### Tuning the lattice parameter c of Ta2O5 (Pmmn) through the share of Ta replaced by Nb

This search aims to find the share of Ta replaced by Nb at which Ta2O5 (Pmmn) attains a lattice parameter c of 3.9505 Å, to within 0.0040 Å, using PBEsol calculations in the unnamed plane-wave code. Only the settings 0, 25, 50, 75 and 100 % were available for the calculations, and any answer must be drawn from them.

At 25 %, the initial run gives 3.8874 Å.

The result lies below the target, and with only one run the direction is unknown, so a second run follows at 0 %, giving 3.8686 Å.

The direction was wrong, so the next run is placed on the other side, at 50 %, and gives 3.9063 Å.

Since the last change was in the right direction but too small, we go further to 75 % and obtain 3.9282 Å.

Continuing in the same direction, a run at 100 % gives 3.9526 Å, since the last step had not gone far enough.

This meets the target of 3.9505 Å within the tolerance, and the search stops.

By interpolation between the runs, the setting for exactly 3.9505 Å is about 97.8 %.